## Finding the pressure that gives InB7N8 (Amm2) its wanted lattice parameter c

For InB7N8 (Amm2), we search for the pressure that yields a lattice parameter c of 9.365 Å within 0.001 Å, running rev-vdW-DF2 calculations in VASP 6.6.1. Runs are available at 0, 1, 2 and 4 GPa and at no other settings.

A first run at 0 GPa returns 9.373 Å.

The value so far is too high. Since pressure usually shortens the lattice parameters, the search moves to 1 GPa, which gives 9.366 Å.

With this result inside the tolerance, the search concludes.